## Adjusting pressure to reach a set density for AlBN2 (P-6m2)

This report covers a search for the pressure that gives AlBN2 (P-6m2) a density of 2.409 g/cm³ within 0.020 g/cm³, based on PBE+D3(BJ) calculations in VASP 6.6.1. No settings other than 0, 2, 4 and 8 GPa can be run.

The initial calculation is made at 8 GPa and returns 2.653 g/cm³. Status: the value is too high. It is known that pressure raises the density. Setting 4 GPa lies on the side this indicates, and its result is 2.500 g/cm³. By a linear estimate the target lies at about 1.6 GPa. The nearest setting, 2 GPa, is run next and gives 2.396 g/cm³. This agrees with the target within tolerance, which ends the search.